# Target density of states near the Fermi level within a set of films with (001) faces that contain carbon

Which of 12 films with (001) faces that contain carbon has a density of states near the Fermi level of 0.33 states/eV per atom, within 0.01 states/eV per atom? To answer this, candidates are calculated one after another using PBEsol in VASP.

The mean nearest-neighbour distance of each candidate is known from earlier calculations and is listed below.

| candidate | crystal structure | film | mean nearest-neighbour distance (Å) |
|---|---|---|---|
| Ta2Nb2Mo2C3(001) | C2/m | 14.0 Å | 2.1322 |
| Nb2CN(001) | Pmmn | 12.5 Å | 2.1550 |
| NbInC2(001) | – | 9 Å, In at the surface | 2.2317 |
| Ti2VC3(001) | Immm | 13.5 Å | 2.0657 |
| Hf3C2N(001) | Immm | 9.7 Å | 2.2064 |
| Ti2Ta2Nb2C3(001) | C2/m | 21.7 Å | 2.1227 |
| ZrHfC2(001) | – | 9 Å, Hf at the surface | 2.2707 |
| TaC(001) | rock salt | 11.1 Å | 2.1722 |
| Ta3V2C5(001) | – | 11 Å, V at the surface | 2.0993 |
| Ti2NbCN2(001) | Immm | 4.6 Å | 2.0862 |
| Mo2C(001) | Pbcn | 5.2 Å | 2.0355 |
| Hf2TiC3(001) | Immm | 14.3 Å | 2.1962 |

For films with (001) faces that contain carbon, previous results indicate that the density of states near the Fermi level is mostly lower where the mean nearest-neighbour distance is larger, and the search makes use of this.

The search starts with Ta2Nb2Mo2C3(001), which gives 0.52 states/eV per atom. The result lies above the target. The next choice, NbInC2(001), has a larger mean nearest-neighbour distance of 2.2317 Å and gives 0.32 states/eV per atom. This meets the target of 0.33 states/eV per atom to within tolerance, and the search among the crystals ends.